**Searching crystals that contain gallium for a crystal with a given band gap**

This report follows a search among 10 crystals that contain gallium. The target is a band gap of 0.258 eV within 0.060 eV, and we calculate each candidate with rSCAN in VASP 6.6.1.

Each candidate comes with a known mean atomic mass, listed below.

```
candidate         mean atomic mass (u)
AlGaIn2O6 (R3)                      42
GaBP2 (P-4m2)                       36
GaIn2P3 (P3m1)                      65
Li2GaIr (F-43m)                     69
GaBi (rock salt)                   139
Ga2SbAs (R3m)                       84
YGa2N3 (P-3m1)                      45
Ga3In2Sb3N8 (Pm)                    57
Al2GaIn2Sb5 (Cm)                    96
Mg2GaTl (F-43m)                     81
```

For crystals that contain gallium, earlier results show that the band gap mostly falls as the mean atomic mass rises, with a higher mean atomic mass giving a smaller band gap. This steers the search. The search begins with Ga2SbAs. Its band gap is 0.000 eV. The last value lies below the target, so the next candidate needs a lower mean atomic mass. We choose Mg2GaTl (81 u), which gives 0.000 eV. To bring the value up, we take Li2GaIr, a crystal with a lower mean atomic mass of 69 u. The result is 0.000 eV. Too low. We therefore turn to Ga3In2Sb3N8, whose mean atomic mass is lower at 57 u, and obtain 0.219 eV. With this result the crystal matches 0.258 eV, and the search stops after four runs.